## Search among crystals that contain lead for a target density

A density of 7.428 g/cm³, to within 0.200 g/cm³, is the aim of a search among 16 crystals that contain lead. Candidates are calculated one at a time with PBE in the unnamed plane-wave code.

Known values of the mean atomic mass are given for all candidates in the following table.

```
candidate,structure,mean atomic mass (u)
CsPbI3,cubic perovskite,144.2
Cu2PbS4,P-42m,66.1
YTl3Pb,Pm-3m,181.8
Pb4Te3Se,Pm-3m,161.3
Sn2PbO3,P4/nmm,82.1
PbSe,rock salt,143.1
PbB4,Pmmm,50.1
BaPtPbSe3,P-4m2,129.4
SnPb2S3,P-3m1,104.9
PbS,NiAs type,119.6
Pb3O,Fm-3m,159.4
Cs3Pb2S3,P6/mmm,113.7
PbTeS4,Amm2,77.2
PbSb3,Cu3Au type,143.1
GaPbI3,cubic perovskite,131.5
Sn3PbS4,Cm,86.4
```

Among crystals that contain lead, a higher density is mostly seen where the mean atomic mass is higher, according to earlier results. This guides the selection.

A density of 6.686 g/cm³ is obtained for the first candidate, Sn2PbO3. As the value is too low, SnPb2S3 is calculated next, its mean atomic mass being higher at 104.9 u. The result is 6.586 g/cm³. With SnPb2S3, the search moves away from the target despite the rule of thumb, indicating that the mean atomic mass is not all that counts. Further candidates are considered. As the value is too low, PbS is calculated next, its mean atomic mass being higher at 119.6 u. The result is 7.317 g/cm³. With this result, the search is concluded. This crystal meets the target.